A search of crystals that contain calcium for a specified formation energy

We sought, among 11 crystals that contain calcium, a crystal with a formation energy of −1.121 eV/atom to within 0.100 eV/atom. Candidates were calculated one after another with LDA using VASP. For each candidate, the mean nearest-neighbour distance is already available from earlier calculations and is given in the table below.

```
candidate   structure  mean nearest-neighbour distance (Å)
Ca2TiNbSe6      P-3m1                               2.6509
CaCdSb          P-62m                               3.0057
SrCaCuO3         Imm2                               2.0570
CaTi2O5          Cmcm                               1.8458
Ca2TaSnO6      P4/mmm                               2.1514
CaCeCuO4         Aem2                               2.0295
Ca4SiI4         P-43m                               3.0058
CaCo2O4        spinel                               1.9381
SrCaNb2O6      P4/mmm                               2.1480
CaCdPb          P-62m                               3.0294
CaVPbO4          I4mm                               2.0366
```

Earlier results for crystals that contain calcium show that those with a larger mean nearest-neighbour distance mostly have a higher formation energy. This trend was used to guide the choice among the candidates.

The search started with CaVPbO4, whose formation energy comes out as −2.562 eV/atom. As the result falls short of the target, we turned to a crystal with a larger mean nearest-neighbour distance, namely Ca2TiNbSe6 (2.6509 Å), which yields −1.158 eV/atom. With the tolerance met, this crystal is identified as the one sought.